For C (diamond) we set out to find the pressure at which its shear modulus reaches 484.36 GPa, within 1.00 GPa, by calculation with PET-OMAD-S in UPET 0.3.1. The calculations could only be carried out at 0, 4, 8 and 12 GPa, so the answer has to be read from these settings.

The search opened with a run at 0 GPa, which gave 471.06 GPa. After the first run, made at an extreme of the range, came out too low, the direction of the search was fixed, and the following run at 8 GPa produced 484.80 GPa. This lies within the tolerance, so the search ended here after two runs.